Our goal is a crystal with a net spin moment per atom of 1.4 μB, within 0.1 μB, among 11 crystals that contain lead. With r2SCAN in the unnamed plane-wave code, we calculate one candidate at a time until we find one. Earlier calculations already give the mean nearest-neighbour distance for each candidate, as listed in the following table.

```
candidate   structure  mean nearest-neighbour distance (Å)
FePb           P6/mmm                                2.778
InFe2Pb          Imm2                                2.704
VPbO2            R-3m                                2.153
SrCu2Pb3O6         C2                                2.154
HfRuPb2O6      P4/mmm                                2.163
CuPb2TeO6        I4/m                                2.088
Sr3Cu2PbO6         C2                                2.141
VPb2O4         I4/mmm                                2.122
MnPbPF         P4/nmm                                2.447
InFe6Pb5         Imm2                                2.732
Ti2NbPbO6      P4/mmm                                2.079
```

We can guide the search with a trend seen in earlier results for crystals that contain lead: where the mean nearest-neighbour distance is larger, the net spin moment per atom is mostly larger as well.

We start with HfRuPb2O6, whose net spin moment per atom comes out as 0.2 μB. Since we are below the target, the next candidate should have a larger mean nearest-neighbour distance. We choose FePb, whose mean nearest-neighbour distance is 2.778 Å, and get 1.3 μB. This is the crystal we wanted, found after two runs.